### The electron affinity of films with (10-10) faces and a search for a chosen value

Which of 10 films with (10-10) faces has an electron affinity of 2.73 eV, within 0.05 eV? To find out, we calculate the electron affinity with HSE06@PBE in GPAW 26.7.0, one candidate at a time. Keep in mind that a different method, LDA, was used to relax the crystal structures before these calculations were done. We begin with what earlier calculations tell us: the band gap of every candidate, shown in the table below.

| candidate | crystal structure | film | band gap (eV) |
|---|---|---|---|
| Al4SbAs3(10-10) | – | 14 Å, Sb at the surface | 1.3 |
| B6AsP2N3(10-10) | P31m | 13.0 Å | 0.7 |
| K2BrCl(10-10) | R-3m | 3.8 Å | 4.4 |
| Al2GaInO6(10-10) | P-3m1 | 5.4 Å | 3.4 |
| ZnS(10-10) | P6_3mc | 10.8 Å | 2.2 |
| MgSn2Br6(10-10) | P-31m | 18.2 Å | 2.6 |
| AlP(10-10) | wurtzite | 16.6 Å | 2.6 |
| CdO(10-10) | – | 12 Å, Cd at the surface | 1.0 |
| Ga3As2P(10-10) | – | 10 Å, P at the surface | 1.9 |
| AlN(10-10) | wurtzite | 5.4 Å | 3.8 |

Our choice was guided by earlier results for films with (10-10) faces, which show that those with a larger band gap mostly have a smaller electron affinity.

First we calculate ZnS(10-10), which gives 3.59 eV.

Since we are above the target, we look for a larger band gap. For Al2GaInO6(10-10) it is 3.4 eV, and the result is 4.04 eV.

The result for Al2GaInO6(10-10) moved away from the target, against the rule of thumb. So the band gap is not all that counts, and we continue the search. We need to bring the value down, so the next crystal should have a larger band gap. We pick K2BrCl(10-10) (4.4 eV) and get 1.86 eV.

From a linear estimate based on the last two results, a band gap of about 4.0 eV should reach the target. The best match left is AlN(10-10), at 3.8 eV, which gives 2.72 eV.

This crystal is therefore the one we set out to find, with 2.73 eV as the target, and no further candidates needed checking.